This section asks what biaxial strain in the (001) plane brings the volume per atom of Cu3AgAs4S4 (Pm) to 19.10 Å³. A tolerance of 0.03 Å³ applies, and the calculations use PBEsol in VASP 6.6.1. The accessible settings are limited to -3, -2, -1 and 0 %.

At 0 %, the first calculation gives 19.79 Å³. So far the value is too high. The relevant fact is that stretching a crystal usually gives it more volume. Accordingly, -2 % is tried next. Its result is 19.34 Å³. Fitting a straight line through the last two runs suggests about -3.1 %. At -3 %, the nearest available setting, the value is 19.12 Å³. The target of 19.10 Å³ is thus met within the tolerance. The search ends after three runs.